The task: find among 12 crystals that contain oxygen one whose volume per atom is 11.10 Å³, within 0.30 Å³. I worked through the candidates one at a time with PBE+U in VASP. Each candidate's mean atomic mass was available before the search:

\begin{tabular}{lrr}
\hline
candidate & structure & mean atomic mass (u) \\
\hline
Gd3BrO4 & Cmcm & 76.96 \\
LiLuMn3O8 & P3m1 & 36.52 \\
La2FeO4 & Cmce & 56.81 \\
KCrAlO4 & Imm2 & 26.01 \\
Mn3Fe2O8 & Cmce & 31.12 \\
VMnFeO6 & P4\_2nm & 28.64 \\
V3Ag2SnO8 & Cc & 43.95 \\
SrTa2V2O9 & Cmc2\_1 & 49.67 \\
Eu5Ta4O15 & P-3m1 & 71.82 \\
CaCoB3O7 & Cmme & 20.29 \\
BaLa2MnO5 & I4/mcm & 61.12 \\
Cr4Bi2O11 & C2/m & 47.17 \\
\hline
\end{tabular}

For crystals that contain oxygen, earlier results show a clear tendency: a higher mean atomic mass mostly comes with a larger volume per atom. I let this guide the choice. First up is V3Ag2SnO8, with a volume per atom of 12.39 Å³. The value is too high, so the next candidate has a lower mean atomic mass: LiLuMn3O8, at 36.52 u, giving 10.81 Å³. That value is what I was looking for, so the search ends with this crystal.